Which of 12 crystals of three elements has a minimum direct gap of 8.51 eV, within 0.30 eV? I calculated the minimum direct gap for one candidate at a time, using HSE06+D3(BJ) in VASP. Structure relaxation was done earlier, with r2SCAN. Below is the mean atomic mass of each candidate, which is already known.

```
candidate         structure  mean atomic mass (u)
CsPbBr3    cubic perovskite                   116
ZnPbO2               P2_1/m                    76
CsSnI3               P4/mbm                   126
Ga2InAs3             P6_3mc                    80
ZnGeN2                 R-3m                    42
ZnSnO3                  R32                    46
ZnCdO2                 P3m1                    52
Li2ClF               P4/mmm                    17
In4As3P               P-43m                    89
CaSO4                  Cmcm                    23
CsPbI3     cubic perovskite                   144
SrSnO3     cubic perovskite                    51
```

For crystals of three elements, earlier results show a smaller minimum direct gap mostly in those with a higher mean atomic mass. The search follows this. I started with Ga2InAs3. Its minimum direct gap comes out as 0.69 eV. The value is too low, so a lower mean atomic mass is needed. CaSO4, at 23 u, gives 8.63 eV. This is the crystal in question. The search is finished after two runs.